### The band gap as a search criterion across crystals that contain arsenic

The goal is a band gap of 0.76 eV, within 0.05 eV. We test 17 crystals that contain arsenic one by one, using revTPSS in VASP 6.6.1. Earlier calculations give the mean nearest-neighbour distance of each candidate:

```
candidate            mean nearest-neighbour distance (Å)
AlIn4SbAs5P (Cm)                                   2.560
BAs (zinc blende)                                  2.072
Al3InSbAsP2 (Pm)                                   2.440
CdSnAs2 (P-4m2)                                    2.640
Li2TaAsO6 (R-3)                                    1.885
CdSnAs2 (R-3m)                                     2.818
As2O3 (P-3m1)                                      2.115
Mg3As2 (P-3m1)                                     2.673
GaAlAs2 (R3m)                                      2.457
Nb4Fe4Sb3As (P-43m)                                2.518
In5Sb4As (R3m)                                     2.777
In2SbAs (P-4m2)                                    2.714
In3AsP2 (P3m1)                                     2.575
Al4AsP3 (Amm2)                                     2.383
HgAs2O6 (P-31m)                                    1.918
AlGa4As5 (I-4)                                     2.456
Al2In2SbAs2P (Pmm2)                                2.512
```

In earlier results for crystals that contain arsenic, a smaller band gap mostly comes with a larger mean nearest-neighbour distance. Candidates are chosen with this in mind.

The search begins with Al4AsP3, which gives 1.33 eV. Since the value is too high, we try CdSnAs2 (P-4m2). Its mean nearest-neighbour distance of 2.640 Å is larger. The result is 0.00 eV. The last two results suggest, by a linear estimate, a mean nearest-neighbour distance of about 2.493 Å. Al2In2SbAs2P is closest among those left, at 2.512 Å. It yields 0.71 eV. The tolerance is met. The search is complete after three runs.